The density of crystals of three elements: a search for a target value

We have 12 crystals of three elements. We want one with a density of 8.0 g/cm³, give or take 0.3 g/cm³. Each candidate is calculated in turn, using PET-OMat-S in UPET.

Below is the known mean atomic mass of each candidate.

\begin{tabular}{lr}
\hline
candidate & mean atomic mass (u) \\
\hline
TaAlO4 (P-4m2) & 45.3 \\
MgCdSe2 (Cm) & 73.7 \\
La4SeS3 (Pm-3m) & 91.3 \\
LaNiO3 (cubic perovskite) & 49.1 \\
CeAgSb2 (P4/nmm) & 122.9 \\
HfNbN (P4/nmm) & 95.1 \\
ZrRuSb (P31m) & 104.7 \\
AgAu4Sn (P-6m2) & 169.1 \\
TiWN2 (Pmm2) & 64.9 \\
Y2ZnHg (Heusler) & 110.9 \\
Ca3SiGe5 (R3) & 56.8 \\
TiVO4 (P2\_1/m) & 27.1 \\
\hline
\end{tabular}

Among crystals of three elements, a higher mean atomic mass mostly goes with a higher density. This guides our choice.

We start with La4SeS3. The result is 5.8 g/cm³. To bring the value up, the next candidate has a higher mean atomic mass: CeAgSb2 (122.9 u). The result is 8.0 g/cm³. That is our crystal. In total we made two runs.